Which of these 16 crystals of four elements has a bulk modulus of 126 GPa, within 7 GPa? I calculate the bulk modulus one candidate at a time, with PBE in the unnamed plane-wave code. The mean nearest-neighbour distance of every candidate is already known from earlier calculations. I list them here.

<table>
<tr><th>candidate</th><th>mean nearest-neighbour distance (Å)</th></tr>
<tr><td>TaNbCoRu5 (Immm)</td><td>2.7289</td></tr>
<tr><td>Hg6TeSe4S (P3m1)</td><td>2.6955</td></tr>
<tr><td>BaSrHf2O6 (Fm-3m)</td><td>2.2626</td></tr>
<tr><td>Ca2Mg4As3N (Cm)</td><td>2.4828</td></tr>
<tr><td>Sr2YInTe5 (Cmc2_1)</td><td>3.0123</td></tr>
<tr><td>AlGa2B3P6 (Cm)</td><td>2.0850</td></tr>
<tr><td>Ba2Hf2S5O (I4/mmm)</td><td>2.5597</td></tr>
<tr><td>HfSi2SnO8 (I-4m2)</td><td>1.7242</td></tr>
<tr><td>GaIn2As2N (Imm2)</td><td>2.2875</td></tr>
<tr><td>NaLiSn4As4 (P2/m)</td><td>2.7689</td></tr>
<tr><td>LuSc2AlO6 (R3)</td><td>2.0080</td></tr>
<tr><td>TiIn2MoO6 (P4/mmm)</td><td>2.1151</td></tr>
<tr><td>Si3GeSnC3 (P3m1)</td><td>2.0023</td></tr>
<tr><td>Al3GaIn2P6 (P3m1)</td><td>2.4141</td></tr>
<tr><td>Ba2TaAlO6 (Fm-3m)</td><td>2.1649</td></tr>
<tr><td>CsKPdBr4 (Pmmm)</td><td>2.8023</td></tr>
</table>

Among crystals of four elements, a larger mean nearest-neighbour distance has mostly gone with a lower bulk modulus in earlier results. This guides my choice.

Ca2Mg4As3N comes first. It gives 48 GPa.

That is below the target. Next is AlGa2B3P6, with a smaller mean nearest-neighbour distance of 2.0850 Å. Result: 103 GPa.

Linear estimate: the target lies near a mean nearest-neighbour distance of 1.9186 Å. The closest remaining candidate is Si3GeSnC3 (2.0023 Å), which gives 129 GPa.

That matches 126 GPa, so the search ends here.